Runs with PBE in CP2K were carried out on ZnSnAs2 (R3m) to find the share of As replaced by Se that gives a lattice parameter c of 21.66 Å, within 0.05 Å. Runs are possible at 0, 7.14, 12.5 and 25 % and at no other settings.

A first run was made at 7.14 %, giving 20.71 Å. A second run at 0 % was needed, because the value was too low and one run alone gives no direction. It yielded 20.66 Å.

Since the last step moved away from the target, a run on the other side, at 12.5 %, was made and gave 20.76 Å. The next run was made further along, at 25 %, because the last step had not gone far enough. It gave 21.66 Å. This agrees with the target of 21.66 Å within the tolerance. The search is therefore completed, after four runs.